## Matching a target shear modulus within a set of crystals of space group P-42m

The task is to find, among 13 crystals of space group P-42m, a crystal whose shear modulus is 73 GPa within 3 GPa. We use PET-OMAD-S in UPET 0.3.1 and calculate one candidate after the other.

We start from the mean nearest-neighbour distance of each candidate, which earlier calculations provide. The values are collected below.

```json
[
  {"candidate": "YAl2GaN4", "mean nearest-neighbour distance (Å)": 1.97},
  {"candidate": "In4Sb2AsP", "mean nearest-neighbour distance (Å)": 2.65},
  {"candidate": "Al6GaBSb8", "mean nearest-neighbour distance (Å)": 2.55},
  {"candidate": "Si5GeC2", "mean nearest-neighbour distance (Å)": 2.06},
  {"candidate": "ZnAl2Te4", "mean nearest-neighbour distance (Å)": 2.64},
  {"candidate": "Ga4SbAs2P", "mean nearest-neighbour distance (Å)": 2.44},
  {"candidate": "Al4AsPN2", "mean nearest-neighbour distance (Å)": 2.07},
  {"candidate": "ScAl2GaN4", "mean nearest-neighbour distance (Å)": 1.94},
  {"candidate": "CaAl2Te4", "mean nearest-neighbour distance (Å)": 2.69},
  {"candidate": "Al2CdTe4", "mean nearest-neighbour distance (Å)": 2.67},
  {"candidate": "TaNbCu6S8", "mean nearest-neighbour distance (Å)": 2.32},
  {"candidate": "LiVCu2S4", "mean nearest-neighbour distance (Å)": 2.24},
  {"candidate": "Li2HgI4", "mean nearest-neighbour distance (Å)": 2.75}
]
```

For crystals of space group P-42m, a larger mean nearest-neighbour distance mostly goes with a lower shear modulus, according to earlier results. This helps us decide which candidate to try.

We start with Al2CdTe4. Its shear modulus is 15 GPa. That is too low, so the next candidate should have a smaller mean nearest-neighbour distance: ScAl2GaN4, with 1.94 Å. It gives 75 GPa. This lies within the tolerance of the target, so we have found our crystal.